The density of Zn3TlAs2P (P-6m2) depends on the biaxial strain in the (0001) plane. Target: 6.589 g/cm³, tolerance 0.007 g/cm³. Each run is a PBEsol calculation in Quantum ESPRESSO. The calculations cover -1, -0.5, 0, +0.5 and +1 %. No other settings are available.

First run, at 0 %: 6.543 g/cm³. Current result: too low. From physics, stretching a crystal usually lowers its density. So the search moves to −1 %. Result: 6.637 g/cm³. A linear estimate puts the target near −0.49 %. The run at −0.5 %, the nearest available, gives 6.591 g/cm³. The result is close enough to 6.589 g/cm³. The search ends here, after three runs.